For SiO2 (rutile), I searched for the thickness of a film with (100) faces that gives a minimum direct gap of 4.446 eV within 0.003 eV, using PBE in GPAW with local orbitals. There are no runs outside 6.3, 10.6, 14.8 and 19 Å, so intermediate settings cannot be checked.

A first run at 19 Å yields 4.337 eV. Result of the first run is too low, and it was taken at the outermost setting. The search therefore continues on the only side left, with 14.8 Å, giving 4.446 eV. So 14.8 Å is the answer, giving 4.446 eV against a target of 4.446 eV, after two runs.